The question is which of 9 films that contain cadmium has an ionisation energy of 6.95 eV, within 0.05 eV. The ionisation energy is calculated with PBE0@PBE in GPAW, one candidate at a time. All calculations start from structures already relaxed with PBEsol. Earlier calculations give the band gap of every candidate, listed below.

| candidate | crystal structure | film | band gap (eV) |
|---|---|---|---|
| CdZnS2(11-20) | P3m1 | 5.9 Å | 4.08 |
| MgCdS2(11-20) | P3m1 | 4.1 Å | 4.64 |
| MgCd3O4(010) | Amm2 | 13.0 Å | 2.28 |
| Cd4Se3S(10-10) | – | 15 Å, S at the surface | 2.57 |
| Cd2PI(11-20) | P3m1 | 8.7 Å | 2.79 |
| ZnCdSeS(11-20) | R3m | 4.1 Å | 3.94 |
| ZnCd3HgTe5(010) | Cm | 4.5 Å | 3.28 |
| ZnCd2S3(100) | C2 | 18.0 Å | 3.32 |
| ZnCd2SeS2(100) | I-4m2 | 4.1 Å | 3.64 |

Earlier results for films that contain cadmium show that those with a larger band gap mostly have a higher ionisation energy, which helps guide the choice. The first candidate is MgCdS2(11-20), and its ionisation energy comes out as 7.55 eV. Too high. Moving to a smaller band gap, the next candidate is ZnCd2SeS2(100) at 3.64 eV, giving 6.64 eV. Based on a straight line through the previous two results, a band gap of about 3.98 eV should do it. That makes ZnCdSeS(11-20) (3.94 eV) the best choice left, and it gives 6.96 eV. It falls within the tolerance, so the crystal has been found.